A search among crystals that contain oxygen for a given elastic constant C44

Which of 14 crystals that contain oxygen has an elastic constant C44 of 68.5 GPa, within 2.0 GPa? The elastic constant C44 is calculated for one candidate at a time, with SevenNet-0 in SevenNet. The volume per atom of every candidate is known from earlier calculations. We list them below.

```
candidate	volume per atom (Å³)
ZnSiO3 (R32)	9.2
NiSnBi2O6 (R3)	13.6
Au5Pb2O6 (P-31m)	16.5
Ca2ZnO3 (P-6m2)	15.1
RbKSn2O3 (R-3m)	23.4
Sr3MgO4 (P4/mmm)	16.0
KLaO2 (P6_3/mmc)	22.3
LiI3O8 (P-4)	15.8
AlRuBi2O6 (P4/mmm)	11.9
BaSnO2F2 (R3m)	15.3
Au5HgSbO6 (P-31c)	15.4
Li2V3MnO8 (R3m)	10.9
Li2HfWO6 (R3)	11.1
KSrNb2O6 (P4/mmm)	13.5
```

Earlier results for crystals that contain oxygen show a trend. Those with a larger volume per atom mostly have a lower elastic constant C44. We use this to guide the choice. The search begins with BaSnO2F2. Its elastic constant C44 is 48.8 GPa. Since the value is too low, we move to a smaller volume per atom. The candidate is AlRuBi2O6 (11.9 Å³), which gives 31.2 GPa. For AlRuBi2O6, the value moved away from the target. The rule of thumb fails here, and the volume per atom alone does not decide the result. The search continues. Since the value is too low, we move to a smaller volume per atom. The candidate is Li2V3MnO8 (10.9 Å³), which gives 19.0 GPa. Against the rule of thumb, Li2V3MnO8 gives a value further from the target. The volume per atom does not tell the whole story. We continue. Since the value is too low, we move to a smaller volume per atom. The candidate is ZnSiO3 (9.2 Å³), which gives 67.7 GPa. The result is close enough to the target of 68.5 GPa. This crystal is the answer, found after four runs.